**Search over share of In replaced by Ga for a target lattice parameter c of Sc2AlInN4 (P2/m)**

The aim is to find the share of In replaced by Ga at which Sc2AlInN4 (P2/m) has a lattice parameter c of 5.47 Å, within 0.01 Å. Each run is a PET-OMat-S calculation in UPET. No settings other than 0, 33.3, 66.7 and 100 % can be run.

A first calculation at 100 % yields 5.37 Å. Too low at the extreme setting, so the next run moves inward. At 33.3 % the result is 5.47 Å. This is within the tolerance, and the search ends after two runs.